Among 10 crystals of space group Pmm2, we looked for a Young's modulus of 32 GPa, within 5 GPa. The Young's modulus was computed with PBE in the unnamed code for one candidate at a time. Earlier calculations give the mean nearest-neighbour distance of every candidate. These values are listed below.

| candidate | mean nearest-neighbour distance (Å) |
|---|---|
| SrHgPI | 2.8557 |
| SrTi2PbO6 | 1.9922 |
| AlGaPN | 2.0842 |
| MgZn2Se3 | 2.5022 |
| SrHf2PbO6 | 2.1659 |
| GeSnPbC | 2.3883 |
| Ca2TiSnO6 | 2.0208 |
| ZnCd3Se2S2 | 2.5100 |
| SrZr2PbO6 | 2.1582 |
| Mg2CdHgSe4 | 2.6231 |

We guided the choice by a trend seen in earlier results for crystals of space group Pmm2. Those with a larger mean nearest-neighbour distance mostly show a lower Young's modulus. The first calculation, for ZnCd3Se2S2, gives 50 GPa. The value is too high. The next candidate, Mg2CdHgSe4, has a larger mean nearest-neighbour distance of 2.6231 Å and gives 41 GPa. To lower the result, we chose SrHgPI, whose mean nearest-neighbour distance is larger (2.8557 Å). This gives 32 GPa. This is the crystal that was sought.